The aim was a density of 10.280 g/cm³ for ZrN (rock salt), with a tolerance of 0.300 g/cm³, reached by varying the share of Zr replaced by Hf. All runs were done in SevenNet 0.13.0 at the SevenNet-l3i5 level. Runs were available for 0, 25, 50, 75 and 100 %, and only for these.

Starting at 100 %, the calculation returned 13.690 g/cm³.

With the first run at the end of the range and its value too high, only one direction was left to search. The run at 75 % followed and returned 11.998 g/cm³.

From the last two runs, a linear estimate placed the target near 50 %. Since 50 % was the closest available setting, it was used, giving 10.335 g/cm³.

The result lay within the tolerance of the target, so no further runs were made.